### Density screening across crystals of space group P6/mmm

The task is to find which of 15 crystals of space group P6/mmm has a density of 16.531 g/cm³, within 0.400 g/cm³. Single-candidate runs with PBEsol in Quantum ESPRESSO are used. For all candidates the mean atomic mass is available in advance, as listed below.

| candidate | mean atomic mass (u) |
|---|---|
| RhPb | 155 |
| CaMg9Co2 | 31 |
| ZrCo6Si6 | 47 |
| BaAu2 | 177 |
| CaPt5 | 169 |
| SrAu5 | 179 |
| CoPb | 133 |
| LaNi5 | 72 |
| LaCu5 | 76 |
| VGa2 | 63 |
| LaZn5 | 78 |
| SrZn5 | 69 |
| Ta | 181 |
| Li2Pd | 40 |
| BaZrIr6Si4 | 125 |

The selection uses a trend seen in earlier results for crystals of space group P6/mmm: a higher mean atomic mass mostly comes with a higher density.

First, BaAu2 is calculated, giving 10.811 g/cm³.

The result is too low. Ta, with a higher mean atomic mass of 181 u, follows and gives 16.694 g/cm³.

This crystal satisfies the tolerance for the target value 16.531 g/cm³, which ends the search after two runs.